This search finds the strain along [001] under uniaxial stress for which Ba2AgSbO6 (I4/m) reaches a band gap of 0.942 eV, with a tolerance of 0.009 eV. Runs use PBEsol in the unnamed plane-wave code. Permitted settings for the runs are -2.4, -1.2, 0, +1.2 and +2.4 %. Intermediate values are not available.

The first run, at 0 %, gives 0.878 eV. The result falls short of the target. A second run at -1.2 %, to find the direction, gives 0.828 eV. A linear estimate from the last two runs puts the target at about +1.5 %. The run at +1.2 %, the closest setting, gives 0.917 eV. A straight-line estimate gives about +1.9 %. The nearest setting, +2.4 %, yields 0.944 eV. With this result inside the tolerance, the search ends. It took four runs.